This search looked for the biaxial strain in the (001) plane at which MgCd2SnO4 (Pmm2) had a band gap of 0.960 eV, within 0.007 eV. All runs used PBE in Quantum ESPRESSO. The available settings were -1.6, -0.8, 0, +0.8 and +1.6 %, and no runs were made at other values.

We started at 0 %, which gave 0.940 eV. The value was below the target. Since a single run gave no direction, we tried -1.6 % next, which gave 0.866 eV. A linear estimate from the last two runs put the target at about +0.43 %, so we ran at +0.8 %, the closest setting available. It gave 0.976 eV. The search ended without a match. Between 0 % and +0.8 %, which are neighbours among the available settings, the result crossed 0.960 eV, yet neither value was close enough. Of the two, +0.8 % was closer with 0.976 eV. Interpolating linearly gave an estimate of about +0.44 %.